### Tuning the band gap of AlGa2InO6 (Cm) by biaxial strain in the (010) plane

At which biaxial strain in the (010) plane does the band gap of AlGa2InO6 (Cm) reach 2.03 eV, within 0.02 eV? Calculations with revPBE+D3(BJ) in CP2K answer this. Geometries come from a prior relaxation with PBE. The settings open to calculation are -1, 0, +1 and +2 %, and no others.

The search starts at 0 %, with a result of 2.15 eV. Too high, with no direction known from one run. A second run at +2 % yields 1.93 eV.

By a straight line through the last two runs, the target lies near +1.1 %. At +1 %, the nearest available setting, the result is 2.04 eV. The result is within the tolerance, and the search stops.